Finding a match for a given mean nearest-neighbour distance in crystals that contain hafnium

Which of these 11 crystals that contain hafnium has a mean nearest-neighbour distance of 2.0926 Å, within 0.0200 Å? We calculate the mean nearest-neighbour distance one candidate at a time, using PBEsol in VASP.

The table lists the known mean atomic mass of each candidate.

| candidate | structure | mean atomic mass (u) |
|---|---|---|
| HfNb4C2N3 | R3m | 62 |
| Hf3Ti3Al6C10 | P-3m1 | 44 |
| Hf5C4N | R-3m | 95 |
| CaHfAs2 | R-3m | 92 |
| Hf3TaSiGe | Aem2 | 136 |
| ZrHf3CN3 | Pmm2 | 85 |
| SrCaHfGeO6 | F-43m | 47 |
| ZrHfTi2O8 | I-4 | 41 |
| ZrHfSN2 | Cm | 66 |
| HfO | P-62m | 97 |
| ZrHfCo4Si4 | P4/mmm | 62 |

Earlier results on crystals that contain hafnium are used here. In that group, the mean nearest-neighbour distance is mostly larger where the mean atomic mass is higher. We start with ZrHfSN2. Result: 2.2107 Å. The result is above target. We move to a lower mean atomic mass and pick SrCaHfGeO6 (47 u). Result: 2.0753 Å. That matches the target of 2.0926 Å. This is the crystal sought.